Finding a crystal with a given formation energy among crystals of space group C222

Goal: a formation energy of -2.98 eV/atom (tolerance 0.10 eV/atom) among 11 crystals of space group C222. Method: r2SCAN in VASP, one candidate per run.

From earlier calculations I already have the mean nearest-neighbour distance for every candidate, as shown in the following table.

\begin{tabular}{lr}
\hline
candidate & mean nearest-neighbour distance (Å) \\
\hline
Hf3NbSi8 & 2.59 \\
NiPdSn8 & 2.72 \\
HfSn3O8 & 2.05 \\
ZrHf3O8 & 2.05 \\
ZrHfTi2Se8 & 2.57 \\
Zn3Te2Se & 2.60 \\
TaNb3Si8 & 2.54 \\
Al8Cu2PtRu & 2.54 \\
Hf2GeO6 & 1.82 \\
Cd3HgAs8 & 2.54 \\
TiV3O8 & 1.91 \\
\hline
\end{tabular}

Earlier results for crystals of space group C222 show that those with a larger mean nearest-neighbour distance mostly have a higher formation energy. I use this to guide the choice.

I started with Zn3Te2Se and obtained -0.48 eV/atom.

The result is above the target. Next came HfSn3O8, with a smaller mean nearest-neighbour distance of 2.05 Å, which gave -2.32 eV/atom.

A straight line through the last two results puts the target at a mean nearest-neighbour distance of about 1.85 Å. Of the remaining candidates, Hf2GeO6 comes nearest (1.82 Å), and it gave -2.94 eV/atom.

This crystal is the one I was looking for.